I look for an electronic permittivity of 2.101, within 0.200, among 12 crystals of two elements. Each candidate is calculated separately with PBE in the unnamed plane-wave code.

Each candidate's band gap, taken from earlier calculations, is shown below.

```json
[
  {"candidate": "InCl (Cmcm)", "band gap (eV)": 1.415},
  {"candidate": "YF3 (ReO3 type)", "band gap (eV)": 7.201},
  {"candidate": "BP (R-3m)", "band gap (eV)": 0.773},
  {"candidate": "TiO2 (I4_1/amd)", "band gap (eV)": 2.125},
  {"candidate": "ZrO2 (P4_2/nmc)", "band gap (eV)": 4.035},
  {"candidate": "HfO2 (fluorite)", "band gap (eV)": 3.746},
  {"candidate": "B6P (R-3m)", "band gap (eV)": 2.481},
  {"candidate": "SiO2 (P3_221)", "band gap (eV)": 5.691},
  {"candidate": "BN (zinc blende)", "band gap (eV)": 4.463},
  {"candidate": "BN (wurtzite)", "band gap (eV)": 5.228},
  {"candidate": "TiO2 (P4_2/mnm)", "band gap (eV)": 1.860},
  {"candidate": "RbI (rock salt)", "band gap (eV)": 3.776}
]
```

Previous results for crystals of two elements link band gap and electronic permittivity. Those with a larger band gap mostly have a lower electronic permittivity, and I choose on that basis.

1. Starting with SiO2: 2.435.
2. Too high. Moving to a larger band gap, the next choice is YF3 (7.201 eV), which yields 1.961.

That matches 2.101, so the search ends here.